**Adjusting pressure to reach a target mean nearest-neighbour distance in GaAs (wurtzite)**

Calculations at the PET-OMAD-S level in UPET are used here to find at which pressure the mean nearest-neighbour distance of GaAs (wurtzite) equals 2.400 Å, within 0.003 Å. At present, the calculations can be carried out at 0, 1.5, 3, 4.5 and 6 GPa only.

At 1.5 GPa, the first result is 2.432 Å. At present the value is too high. Physics tells us that pressure usually brings the atoms closer together, so 4.5 GPa comes next. Its result is 2.401 Å. With this result inside the tolerance, no further runs are needed.